**Controlling the density of HfTiO4 (I-4m2) through the biaxial strain in the (001) plane**

To locate the biaxial strain in the (001) plane giving a density of 6.28 g/cm³ (within 0.01 g/cm³) for HfTiO4 (I-4m2), a series of PBEsol calculations was run in VASP. The grid of settings comprised -2.4, -1.2, 0, +1.2 and +2.4 % only.

A first calculation was made at 0 % and gave 6.40 g/cm³. The value obtained so far was too high. Since stretching a crystal usually lowers its density, the next run used +2.4 %, which gave 6.28 g/cm³. The result met the target of 6.28 g/cm³ within the tolerance, so no further runs were made.